### Setting the density of Si (diamond) through the choice of biaxial strain in the (001) plane

The aim is the biaxial strain in the (001) plane that brings the density of Si (diamond) to 2.28 g/cm³, within 0.01 g/cm³. Calculations with PET-MAD-S 1.6 in UPET 0.3.1 answer this. Calculations are available only at -2, -1, 0, +1 and +2 %.

The first run, at 0 %, gives 2.31 g/cm³.

As stretching a crystal usually lowers its density and the result so far is too high, the search moves to +2 %, giving 2.26 g/cm³.

From a straight line through the last two results, the target lies at about +1.2 %. We run at +1 %, the nearest setting available, and obtain 2.28 g/cm³.

This meets the target within tolerance, which ends the search.